## Searching among films that contain silicon for a target ionisation energy

We want a crystal with an ionisation energy of 9.92 eV, within 0.20 eV, from a list of 16 films that contain silicon. Method: PBE0@PBE, program: GPAW, one candidate per run. The crystal structures were relaxed beforehand with r2SCAN. Earlier calculations give the band gap for all candidates, collected in this table.

| candidate | crystal structure | film | band gap (eV) |
|---|---|---|---|
| Si5Ge(100) | Imm2 | 3.9 Å, H-capped | 3.574 |
| LiSi2N3(110) | Cmc2_1 | 9.2 Å | 5.675 |
| HfSiC2(11-20) | R3m | 8.3 Å | 2.128 |
| Si3Sn(110) | C2/m | 11.6 Å, H-capped | 2.336 |
| SnSiO4(010) | P2_12_12 | 4.9 Å | 5.566 |
| SiO2(0001) | P3_221 | 5.5 Å | 6.275 |
| Al2SiGeO7(010) | Cm | 11.8 Å | 5.590 |
| Al2Si2O7(001) | C2/c | 4.4 Å | 6.274 |
| SiGe(110) | zinc blende | 3.9 Å, H-capped | 3.542 |
| ZrSiC2(10-10) | P6_3mc | 8.5 Å | 1.359 |
| ZnSi2SnO6(001) | C2/c | 7.7 Å | 5.020 |
| Si2Sn(100) | I-4m2 | 6.1 Å, H-capped | 2.317 |
| SiGeO4(001) | P-42_1m | 11.2 Å | 3.712 |
| Si2Ge3Sn(010) | Imm2 | 12.1 Å, H-capped | 1.889 |
| Li2SiO3(110) | Cmc2_1 | 4.7 Å | 6.178 |
| SiC(10-10) | P6_3mc | 8.0 Å, H-capped | 4.434 |

The choice is guided by earlier results for films that contain silicon, where a larger band gap mostly came with a higher ionisation energy. First candidate: Si2Sn(100), with an ionisation energy of 5.27 eV. Too low, so we chose SiO2(0001), with a larger band gap of 6.275 eV. It gives 10.02 eV. Good enough. SiO2(0001) comes out at 10.02 eV, so we stop here after two runs.